## Finding the biaxial strain in the (0001) plane that gives HfAl2CdO6 (P-3m1) a chosen density

Which biaxial strain in the (0001) plane gives HfAl2CdO6 (P-3m1) a density of 6.611 g/cm³? A deviation of up to 0.010 g/cm³ is accepted. The density is calculated with PBEsol in SIESTA 5.4.2. Only -1.5, 0, +1.5 and +3 % are open to calculation.

We start at 0 % and get 6.513 g/cm³.

The value so far is too low. Since stretching a crystal usually lowers its density, the next setting is -1.5 %. It gives 6.611 g/cm³. The target is 6.611 g/cm³, and this result lies within the tolerance. We stop here.